### Screening crystals with the antifluorite structure for a target maximum zone-centre phonon frequency without LO shift

We have 11 crystals with the antifluorite structure and want the one with a maximum zone-centre phonon frequency without LO shift of 289.50 cm⁻¹, allowing 6.00 cm⁻¹. The maximum zone-centre phonon frequency without LO shift is calculated with LDA in Quantum ESPRESSO for one candidate at a time.

The table below lists the mean atomic mass of each candidate, which is already known.

\begin{tabular}{lr}
\hline
candidate & mean atomic mass (u) \\
\hline
Mg2Si & 25.6 \\
Al2Cu & 39.2 \\
Al2Au & 83.6 \\
Li2O & 10.0 \\
Na2O & 20.7 \\
K2O & 31.4 \\
K2Se & 52.4 \\
Al2Ru & 51.7 \\
K2S & 36.8 \\
Na2Se & 41.7 \\
Hf2Ni & 138.6 \\
\hline
\end{tabular}

Among crystals with the antifluorite structure, earlier results show the maximum zone-centre phonon frequency without LO shift mostly falling as the mean atomic mass rises: a higher mean atomic mass usually means a lower maximum zone-centre phonon frequency without LO shift. This guides the search.

First we calculate Na2O and obtain 309.98 cm⁻¹. Too high. Next is Mg2Si, whose mean atomic mass is higher, at 25.6 u. Its result is 287.19 cm⁻¹. At 287.19 cm⁻¹, the result for Mg2Si meets the target of 289.50 cm⁻¹. In total, two runs were made.